At which biaxial strain in the (0001) plane does the density of SiO2 (P3_221) come to 2.648 g/cm³, within 0.005 g/cm³? The question is addressed by calculations with r2SCAN, carried out in VASP 6.6.1. Calculations are available only at -1, -0.5, 0, +0.5 and +1 %, so the question can be answered only for these settings.

A first calculation is made at +0.5 % and gives 2.606 g/cm³. Given that stretching a crystal usually lowers its density, and that the present value is too low, the setting 0 % follows. Its result is 2.629 g/cm³. From a straight line through the latest two points, the target is expected at about -0.41 %. The next run therefore uses -0.5 %, the closest available setting, and yields 2.651 g/cm³. This lies within the tolerance, and the search ends.